### Tuning the mean nearest-neighbour distance of MnAl (CsCl type) by shear strain between [110] and [001]

This section finds the shear strain between [110] and [001] at which the mean nearest-neighbour distance of MnAl (CsCl type) comes to 2.523 Å, within 0.003 Å, using calculations with PBE in SIESTA. Calculations are available only at 0, +1.5, +3 and +4.5 %.

The search begins at +1.5 %, which gives 2.542 Å. The result lies above the target. Since one run cannot show the direction, a second one is made at +3 %. It yields 2.524 Å. That is close enough to the target of 2.523 Å, and the search stops here.